Using PBE in the unnamed plane-wave code, candidates from 11 crystals that contain copper are calculated in turn to find a volume per atom of 9.69 Å³, within 0.40 Å³.

The table gives the mean atomic mass of each candidate, known in advance.

```
candidate,structure,mean atomic mass (u)
CuSb,rock salt,92.7
CuO,P1,39.8
VCuSi3,P4mm,39.7
CuO2,fluorite,31.8
CuAu,rock salt,130.3
CuO2,Fd-3m,31.8
Cu4WS4,P6/mmm,62.9
RbCu2Os,P-6m2,100.7
CuRu,Fd-3m,82.3
CaCu3C2,I4/mmm,42.5
Ta3Cu,I4/mmm,151.6
```

Among crystals that contain copper, a higher mean atomic mass has mostly gone with a larger volume per atom in earlier results, so that guides which candidate to try.

A first calculation for VCuSi3 gives 15.76 Å³. The value lies above the target. A lower mean atomic mass is called for, and CuO2 (fluorite), at 31.8 u, gives 9.60 Å³. The search ends here, with this crystal as the answer.